Share of Li replaced by Na as a control on the mean nearest-neighbour distance of LiCuO (I4/mmm)

The aim is to find the share of Li replaced by Na at which LiCuO (I4/mmm) attains a mean nearest-neighbour distance of 1.877 Å, to within 0.006 Å. Calculations with r2SCAN in the unnamed code provide the answer. We restrict the runs to 0, 25, 50, 75 and 100 %, and no intermediate settings are computed.

Starting at 100 %, we find 1.999 Å. With the first run at the edge of the range and its value too high, every remaining candidate lies on one side. The search turns to 50 % and obtains 1.918 Å. From the last two runs, a linear estimate gives about 25 %. The nearest setting we can use is 25 %, which yields 1.892 Å. A straight line through the last two runs reaches the target at about 11 %. The nearest available setting is 0 %, and it gives 1.873 Å. The value now falls within the tolerance, which ends the search after four runs.